To find the biaxial strain in the (001) plane at which BaSrZr2O6 (P4/mmm) has a density of 5.418 g/cm³ (within 0.020 g/cm³), I ran a series of PET-OMat-S+D3(BJ) calculations with UPET. Keep in mind that the available settings are limited to 0, +1.2, +2.4 and +3.6 %.

The first run, at 0 %, gives 5.721 g/cm³. The value so far is too high, and since stretching a crystal usually lowers its density, the next setting to try is +1.2 %, which gives 5.619 g/cm³. Drawing a straight line through the two most recent points puts the target near +3.6 %, so the next run is at +3.6 %, the closest setting available, and it yields 5.417 g/cm³. This is close enough to the target of 5.418 g/cm³, and the search ends after three runs.